For Pd4Mo (I4/m), a mean nearest-neighbour distance of 2.742 Å is wanted, with a tolerance of 0.001 Å. The biaxial strain in the (001) plane is changed from run to run, and the mean nearest-neighbour distance is calculated each time with MACE-MPA-0 in MACE 0.3.16. Runs are restricted to a fixed set of settings, namely 0, +1, +2 and +3 %.

To begin with, a calculation is made at 0 %. It gives 2.750 Å.

A value that is too high was found at the first setting, which lies at the edge of the available range. All remaining candidates are on one side of it. +1 % is therefore chosen, and the result is 2.746 Å.

The next setting is found with a straight line through the last two runs, which meets the target at about +2.0 %. At +2 %, the nearest setting available, a value of 2.742 Å is obtained.

The result is close enough to the target, 2.742 Å, and no further runs are needed. In total, three runs were made.